The aim is to find, among 9 crystals that contain gadolinium, one with a volume per atom of 19.9 Å³ within 0.4 Å³. Candidates are calculated one at a time with PBE+U in VASP. The table below gives the known mean atomic mass of every candidate.

| candidate | structure | mean atomic mass (u) |
|---|---|---|
| Gd5CdPd2 | I4/mcm | 138.94 |
| Gd2Ga3Ir | P6_3/mmc | 119.31 |
| Gd3Mg8Zn6Cu | P-62m | 62.33 |
| Gd2MgIrO6 | P2_1/c | 62.70 |
| Gd5Zn2Ru3 | I2_13 | 122.02 |
| GdFe2Ni6Si3 | C2/c | 58.78 |
| Nd3GdAl4O12 | Pm | 44.49 |
| KGdMo2O8 | P-1 | 43.02 |
| GdFe2Ru2Ge2 | Pnnm | 88.05 |

Within crystals that contain gadolinium, earlier data show that crystals with a higher mean atomic mass mostly also have a larger volume per atom. This is used to direct the search. The calculation for GdFe2Ru2Ge2, the first candidate, gives a volume per atom of 15.6 Å³. Since the result is too low, Gd2Ga3Ir is chosen next for its higher mean atomic mass of 119.31 u. The result is 19.4 Å³. The last two results, joined by a straight line, point to a mean atomic mass near 123.42 u. The closest remaining candidate, Gd5Zn2Ru3 (122.02 u), gives 22.7 Å³. Status: no match. Wanted mean atomic mass: between 119.31 u and 122.02 u, as inferred from the results so far and the search rule. Untried candidates in that range: none. Closest result: Gd2Ga3Ir, 19.4 Å³.